The target is a density of 2.884 g/cm³ for SiO2 (P3_221), with a tolerance of 0.010 g/cm³. The setting varied is the biaxial strain in the (0001) plane. Each run uses PBEsol+D3(BJ) in GPAW. Calculations are available only at -4.5, -3, -1.5 and 0 %.

The first run is at 0 %. It gives 2.695 g/cm³. A result that is too low calls for a change of setting. The change is chosen because stretching a crystal usually lowers its density. −1.5 % is taken next. It yields 2.765 g/cm³.

The straight line through the last two points gives −4.0 %. The nearest possible setting is −4.5 %. There the value is 2.913 g/cm³. The results at −4.5 % and −1.5 % bracket the target. A run at −3 % lies between them. It yields 2.838 g/cm³. The target is 2.884 g/cm³. It lies between the results of −4.5 % and −3 %, which are next to each other. Neither is close enough. The best available setting is −4.5 %, giving 2.913 g/cm³. Interpolating between the two gives about −3.9 %.